Calculations with r2SCAN in VASP, one candidate at a time, should find which of 10 crystals that contain arsenic has a minimum direct gap of 2.1 eV within 0.1 eV. The table below lists the formation energy of every candidate, taken from earlier calculations.

| candidate | formation energy (eV/atom) |
|---|---|
| Al2In4Sb3As3 (C2) | -0.339 |
| Al2Ga2Sb3As (R3m) | -0.295 |
| Al3BiSbAs (P3m1) | -0.242 |
| Al2GaAs2P (Imm2) | -0.597 |
| CsAsF6 (R-3) | -2.666 |
| Al2Ga2InAs5 (R3m) | -0.493 |
| BaCdAsF (P4/nmm) | -2.103 |
| Si3As3N (P6_3/m) | -0.082 |
| NaZn4As3 (P4/mmm) | -0.302 |
| Al4GaAsP4 (R3m) | -0.672 |

The choice follows a trend from earlier results for crystals that contain arsenic: those with a higher formation energy mostly have a smaller minimum direct gap.

For NaZn4As3, the first candidate, the calculated minimum direct gap is 0.5 eV. Since the value is too low, we choose Al4GaAsP4, with a lower formation energy of -0.672 eV/atom. The calculation gives 2.3 eV. From a straight line through the last two results, the target corresponds to a formation energy of about -0.631 eV/atom. Of the crystals left, Al2GaAs2P (-0.597 eV/atom) fits best and returns 2.1 eV. Al2GaAs2P meets the target with 2.1 eV, after three runs.